The question here is at which biaxial strain in the (001) plane the density of NbCd (Pmma) reaches 8.84 g/cm³, within 0.01 g/cm³. Calculations with r2SCAN in VASP 6.6.1 are used to answer it. Calculations are available only at the following settings: -0.5, 0, +0.5 and +1 %.

At +0.5 %, the first run gives 8.89 g/cm³. With the result too high, we can rely on a simple physical fact: stretching a crystal usually lowers its density. The setting that this suggests next is +1 %, and it gives 8.84 g/cm³. Since this agrees with 8.84 g/cm³ within the tolerance, the search is complete after two runs.